Search over strain along [001] under uniaxial stress for a target mean nearest-neighbour distance of ZnCd5SeS5 (P2)

Calculations with PBEsol in VASP 6.6.1 were used to find at which strain along [001] under uniaxial stress the mean nearest-neighbour distance of ZnCd5SeS5 (P2) came to 2.4603 Å, within 0.0005 Å. The settings open to the runs were limited to -3, -1.5, 0, +1.5 and +3 %.

The starting point was 0 %, where the value came out as 2.4549 Å.

At this point the result was too low. It is known that stretching a crystal usually moves its atoms apart, so the search moved to +1.5 %. This gave 2.4575 Å.

The straight line through the two latest points met the target at about +3.1 %. At +3 %, the nearest available setting, the result was 2.4604 Å.

The result matched the target of 2.4603 Å within the tolerance, and no further runs were made.